The question is which biaxial strain in the (001) plane gives BaPtSi3 (I4mm) a mean nearest-neighbour distance of 2.5805 Å, to within 0.0020 Å. I answered it with PET-OMAD-S calculations in UPET. Runs are only available at -4.5, -3, -1.5 and 0 %.

The first run, at 0 %, gives 2.6262 Å. Stretching a crystal usually moves its atoms apart. With the current value too high, that points to −1.5 %, and the run there gives 2.6115 Å.

A linear estimate from the last two runs points to about −4.7 %, so I ran the nearest setting, −4.5 %: 2.5811 Å. That is within the tolerance, so the search stops here.